The target is a band gap of 0.3 eV ± 0.1 eV for HgTe (zinc blende). The required thickness of a film with (110) faces is found from PBE runs in VASP. The accessible settings are restricted to 4.7, 7, 9.4 and 11.7 Å.

The first run, at 7 Å, gives 0.7 eV. The result lies above the target. To find the direction, we calculate at 9.4 Å and obtain 0.6 eV.

Moving further in the same direction, to 11.7 Å, yields 0.3 eV. With this result within tolerance, the search for 0.3 eV ends.